## Screening crystals of 5 elements for a given transverse speed of sound

Here we search 15 crystals of 5 elements for a transverse speed of sound of 2.360 km/s, allowing 0.050 km/s. The calculations use MACE-MPA-0 in MACE 0.3.16 and treat one candidate at a time. The table below summarizes the mean nearest-neighbour distance of each candidate, taken from earlier calculations.

```
candidate      structure  mean nearest-neighbour distance (Å)
Mg2ZnHgTe3Se        Aem2                                2.672
BaSrLaRuO6            R3                                2.161
WMoSbAsP2             Cm                                2.458
Al2Ga4Sb2AsP3         Cm                                2.446
NaSr6LiIr2O12        R32                                2.179
LuYScAlO6             R3                                2.030
ZrHfSiGeO8           I-4                                1.802
Sr6Li2SbAsO12        R-3                                2.119
BaNaCePO6          F-43m                                2.024
LiZnP2HO7            P-1                                1.533
AlGa3InSbAs4          Cm                                2.522
Ni2PtRuSi2Ge2         P1                                2.379
BaSrZrRuO6          Pmmm                                2.212
LuScSiGeO7            P1                                1.775
ZnAl2In2CdO8        Imm2                                2.002
```

In earlier results for crystals of 5 elements, crystals whose mean nearest-neighbour distance is larger mostly have a transverse speed of sound that is lower. This gives us a reasonable order in which to try the candidates.

We begin with LuScSiGeO7, which gives 3.411 km/s. This is too high, so we turn to a crystal with a larger mean nearest-neighbour distance: Ni2PtRuSi2Ge2, whose mean nearest-neighbour distance is 2.379 Å. It gives 2.547 km/s. A linear estimate gives a mean nearest-neighbour distance of about 2.510 Å. Among the remaining candidates, AlGa3InSbAs4 comes closest at 2.522 Å. It gives 2.332 km/s. Since this falls within the tolerance, this crystal is the answer, found after three runs.